Calculations with PBE in VASP 6.6.1 determine which share of Si replaced by Ge brings the lattice parameter c of Co3IrSi4 (R3) to 7.93 Å, within 0.01 Å. Only the settings 0, 6.25, 12.5 and 25 % are accessible to the calculations.

Run 1 is made at 6.25 %. Result: 7.90 Å.

Since the value is too low and its dependence on the setting is not yet known, a second run is made at 0 %. It gives 7.86 Å.

Fitting a straight line to the last two results puts the target near 10.9 %. The run is made at 12.5 %, the nearest available setting, and gives 7.93 Å.

That lies within the tolerance, so no further run is needed. Total: three runs.